Using WC in Quantum ESPRESSO, runs on ZrSeS (single layer) are made at several values of biaxial strain in its plane until the band gap comes to 0.759 eV, within 0.030 eV. The accessible settings are limited to -1.5, 0, +1.5 and +3 %, and the answer is therefore confined to these values.

Starting at 0 %, the calculation yielded 0.581 eV. The value falls short of the target, and one run alone does not indicate the direction. A second run at −1.5 % gave 0.377 eV. A linear estimate from the last two results places the target near +1.3 %. The run at +1.5 %, the closest setting available, gave 0.768 eV. The target is thus met within the tolerance, and the search concludes.